The task is to find the strain along [11-20] under uniaxial stress at which Ga6In2Se5S3 (P3m1) has a uniaxial stress of -0.5 GPa. A deviation of 0.1 GPa is allowed. Each run uses SevenNet-0+D3(BJ) in SevenNet 0.13.0. Only a fixed set of settings is available. These are -1.6, -0.8, +0.8 and +1.6 %.

The first run is at -1.6 %. It gives -1.1 GPa. So far the result is too low. Since more stretching needs more tensile stress, we move to -0.8 %. The result is -0.5 GPa. The result agrees with -0.5 GPa within the tolerance. The search ends after two runs.